### Target bulk modulus: candidates from crystals of space group P2/m that contain molybdenum

Aim: find among 13 crystals of space group P2/m that contain molybdenum one whose bulk modulus is 260 GPa, within 8 GPa. Candidates are run one by one with PET-OMat-S in UPET 0.3.1.

From earlier work, the volume per atom of each candidate is as follows.

```
candidate	volume per atom (Å³)
ZrW2Mo	17.2
NbMo3N4	10.3
Nb7MoN8	11.0
CrMoSb4	23.4
TiNb2MoN4	10.6
CrMo3N4	9.6
WMo3	15.9
Zr2CrMo5N8	10.4
ZrHf2MoN4	11.4
ReWMoO9	15.3
NbMoAs4	17.9
HfNi2MoSi8	15.1
HfWMo2N4	10.5
```

As a guide: in earlier results for crystals of space group P2/m that contain molybdenum, a larger volume per atom usually came with a lower bulk modulus.

1. First up is TiNb2MoN4, which gives 292 GPa.
2. Since that is too high, ZrHf2MoN4 is run next for its larger volume per atom (11.4 Å³). It gives 262 GPa.

That matches the target of 260 GPa. Search closed after two runs.